Finding the biaxial strain in the (0001) plane at which InNi2SbO6 (R3) reaches a set volume per atom

This search varies the biaxial strain in the (0001) plane for InNi2SbO6 (R3). The target volume per atom is 10.934 Å³, within 0.010 Å³. Each run is a calculation with PBEsol in VASP 6.6.1. Calculations can be done at 0, +1, +2 and +3 % and at no other setting.

The search starts at +1 %. The result is 11.021 Å³.

Result so far: too high. From physics, stretching a crystal usually gives it more volume. The search therefore continues with 0 %, which gives 10.929 Å³.

This matches 10.934 Å³ within the tolerance. The search stops after two runs.